We search 8 crystals of three elements for one with a minimum direct gap of 1.637 eV. A deviation of up to 0.030 eV is accepted. Each candidate is calculated in turn with HSE06@PBE in GPAW. Before these calculations, the structures were relaxed with another method. That method was rev-vdW-DF2.

The following table gives one known value per candidate, the mean atomic mass.

| candidate | mean atomic mass (u) |
|---|---|
| MgSn3O4 (P4mm) | 55.55 |
| Sn3SeS2 (C2/m) | 83.20 |
| CdSn3O4 (C2/m) | 66.57 |
| Ge3Sn5O8 (Cm) | 58.71 |
| WMo3O8 (P-6m2) | 49.97 |
| CdPbSe2 (P3m1) | 119.39 |
| ZrSnSe4 (P-3m1) | 87.64 |
| Ge4SeS3 (Pm) | 58.21 |

Among crystals of three elements, a higher mean atomic mass mostly goes with a smaller minimum direct gap. Earlier results show this. We use it to choose the next candidate. WMo3O8 is the first candidate. It gives a minimum direct gap of 2.074 eV. The result is too high. The search moves to a higher mean atomic mass. The next candidate is Ge3Sn5O8, at 58.71 u. It yields 2.458 eV. The value for Ge3Sn5O8 went away from the target. This contradicts the rule of thumb. The mean atomic mass is only part of the picture. The search goes on from here. Since the result is too high, the next candidate has a higher mean atomic mass. It is ZrSnSe4, whose mean atomic mass is 87.64 u. The calculation gives 1.661 eV. This crystal meets the target within the tolerance. No further candidates are needed.